## Finding the biaxial strain in the (001) plane that gives Mg3ZnO4 (C2/m) a specified density

The task is to find the biaxial strain in the (001) plane at which the density of Mg3ZnO4 (C2/m) reaches 4.52 g/cm³, within 0.01 g/cm³. This is answered by calculations with PBEsol in VASP 6.6.1. A run may be performed at each of the settings -3.6, -2.4, -1.2 and 0 %, but at no other setting.

Starting at 0 %, the calculation gives 4.45 g/cm³. It is known that stretching a crystal usually lowers its density. As the value so far is too low, the next setting lies on the side this indicates, and the run at -1.2 % gives 4.52 g/cm³. The result agrees with the target of 4.52 g/cm³ within the tolerance, so the search is complete after two runs.